## Searching over biaxial strain in the (0001) plane for a target density of states near the Fermi level in HfV5CN5 (P3m1)

For HfV5CN5 (P3m1) I wanted the biaxial strain in the (0001) plane at which the density of states near the Fermi level reaches 0.576 states/eV per atom, within 0.007 states/eV per atom. I searched for it with PBE calculations in GPAW. The available settings are -3.6, -2.4, -1.2 and 0 %. No runs are possible between or beyond these values.

At 0 %, the first run gave 0.665 states/eV per atom. Starting from the extreme setting gave a result above the target, so there was only one direction left to go. I moved to −1.2 %, and the result was 0.619 states/eV per atom. The last two runs put the target at about −2.3 % on a straight line. At −2.4 %, the nearest available setting, I got 0.573 states/eV per atom. Since this lies within the tolerance, no further runs were needed. The search took three runs in total.